Our target is a density of states near the Fermi level of 0.42 states/eV per atom, within 0.04 states/eV per atom, among 14 crystals that contain yttrium. The density of states near the Fermi level is calculated one crystal at a time with PBE in VASP 6.6.1.

Here is the mean nearest-neighbour distance for each candidate, taken from earlier calculations.

| candidate | structure | mean nearest-neighbour distance (Å) |
|---|---|---|
| GdYP2 | R-3m | 2.8464 |
| YCoPb5 | P4/mmm | 3.0358 |
| BaYFeCuO5 | P4mm | 2.0850 |
| Y2MnFeO6 | Fm-3m | 2.0459 |
| Y2TiNiO6 | P4/mmm | 2.0446 |
| YZnPb | Imma | 2.9930 |
| YAgTeO | P3m1 | 2.4081 |
| YNb | CsCl type | 3.1237 |
| YCo4Si | P-6m2 | 2.4564 |
| Y2AsTe2S | P-3m1 | 2.8832 |
| YHF | half-Heusler | 2.3472 |
| YVCoCu | Amm2 | 2.4104 |
| Y2Ni3AsCl | R3m | 2.4689 |
| YSi2 | P6/mmm | 2.6087 |

Among crystals that contain yttrium, a larger mean nearest-neighbour distance mostly goes with a higher density of states near the Fermi level, according to earlier results. That helps us pick the next candidate.

Starting with Y2AsTe2S, we get 0.81 states/eV per atom. That is too high, so next we take a crystal with a smaller mean nearest-neighbour distance: YSi2, whose mean nearest-neighbour distance is 2.6087 Å. It gives 0.61 states/eV per atom. Drawing a straight line through the two latest results, we expect the target near a mean nearest-neighbour distance of 2.3479 Å. We take YHF (2.3472 Å) and get 0.43 states/eV per atom. This is the crystal we were looking for, found after three runs.